Question: at which strain along [11-20] under uniaxial stress does the density of InGaZnO4 (R3m) reach 6.148 g/cm³, within 0.005 g/cm³? Calculations with PET-OMat-S in UPET are used to answer it. The available settings are restricted to -4.5, -3, -1.5 and 0 %.

A first calculation at -4.5 % gives 6.217 g/cm³. So far the result is too high. It is known that stretching a crystal usually lowers its density. The next setting is therefore -1.5 %, and it yields 6.147 g/cm³. With this result inside the tolerance of the target, the search is complete. Interpolated between the calculated points, exactly 6.148 g/cm³ lies at about -1.54 %.